Let's find the biaxial strain in the (010) plane at which the volume per atom of YScTa2O8 (P2) hits 11.96 Å³, within 0.01 Å³. We use GPAW with PBEsol for each run. The settings we can run are -0.75, 0, +0.75 and +1.5 %, and those are the only ones available to us.

Starting at 0 %, we get 12.04 Å³.

The result is too high. It helps to recall that stretching a crystal usually gives it more volume. Following that, we try -0.75 %, which gives 11.96 Å³. That falls within the tolerance, so we are done.